Among 9 films that contain barium, a crystal is sought whose electron affinity is 2.756 eV, to within 0.060 eV. For this purpose the electron affinity is calculated candidate by candidate with rev-vdW-DF2 using CP2K. The crystal structures had been relaxed beforehand with PBEsol. Values of the band gap are available from earlier calculations for all candidates and are summarised in the following table.

\begin{tabular}{lrrr}
\hline
candidate & crystal structure & film & band gap (eV) \\
\hline
BaO(001) & rock salt & 11.2 Å & 1.8 \\
BaAl2Te4(100) & I422 & 4.2 Å & 2.0 \\
BaCu2PbO3(100) & – & 13 Å, Pb at the surface & 1.0 \\
Ba3In2O6(101) & I4/mmm & 4.1 Å & 1.2 \\
BaS2(010) & C2/c & 9.4 Å & 1.7 \\
Ba2Cu2O3(100) & – & 13 Å, Ba at the surface & 1.7 \\
BaCaCu2O3(100) & – & 13 Å, Ca at the surface & 1.6 \\
BaSrCu2O3(100) & – & 13 Å, Sr at the surface & 1.6 \\
BaCu2S2(100) & I4/mmm & 7.7 Å & 0.4 \\
\hline
\end{tabular}

The choice is guided by a trend seen in earlier results for films that contain barium: among them, a larger band gap mostly goes with a smaller electron affinity.

A value of 3.496 eV results for BaCu2S2(100), the first candidate. The value is too high. The next candidate is therefore BaCu2PbO3(100), whose band gap is larger, at 1.0 eV, and for which 3.563 eV is obtained. Against the expectation from the rule of thumb, the value for BaCu2PbO3(100) lies further from the target. It follows that the band gap is not all that matters, and further candidates are examined. A crystal with a larger band gap is needed because the last value is too high. The choice falls on BaCaCu2O3(100) (band gap 1.6 eV), which gives 2.751 eV. With this, the crystal that was sought has been found.